The question here is simple: which pressure gives Si3C (R3m) a change in volume per atom of -3.9 %, to within 0.6 %? We answer it step by step with PBEsol calculations in VASP. Runs are possible at 5, 10, 15 and 20 GPa, and at no other settings in between or beyond these.

The first run, at 20 GPa, gives -15.9 %. Because the first run was already at an extreme setting and came out too low, only settings in the other direction remain. We therefore move to 10 GPa, which gives -7.4 %. Fitting a straight line to the last two runs puts the target at about 5.9 GPa. Running at the nearest available setting, 5 GPa, we obtain -3.9 %. The result is close enough to the target value of -3.9 %, so no further runs are needed.